A target band gap among crystals of space group P6_3/mmc

Of 9 crystals of space group P6_3/mmc, one is sought whose band gap is 0.611 eV, within 0.100 eV. Runs use mBJ in VASP, one candidate after another. Before these calculations, each structure was relaxed using PBEsol. Known in advance for every candidate is its mean atomic mass, given here.

| candidate | mean atomic mass (u) |
|---|---|
| GaCuO2 | 41.32 |
| BaAgSb | 122.32 |
| Li3Bi | 57.45 |
| Na3Sb | 47.68 |
| Cs3CuO | 95.66 |
| GaAgO2 | 52.40 |
| CuScO2 | 35.12 |
| YScO3 | 36.37 |
| ScAgO2 | 46.21 |

In earlier results for crystals of space group P6_3/mmc, the band gap was mostly smaller where the mean atomic mass was higher. This rule, limited to crystals of space group P6_3/mmc, informs the selection.

Starting with YScO3, the result is 4.644 eV. Since the value is too high, BaAgSb is chosen for its higher mean atomic mass of 122.32 u. Its result is 0.294 eV. Too low. The next candidate should have a lower mean atomic mass, so Cs3CuO (95.66 u) is tried. It gives 1.925 eV. Nothing suitable turned up in three runs. The guiding rule, applied to the results to date, places the mean atomic mass between 95.66 u and 122.32 u. No untested candidate lies in that interval. The closest value was that of BaAgSb, at 0.294 eV.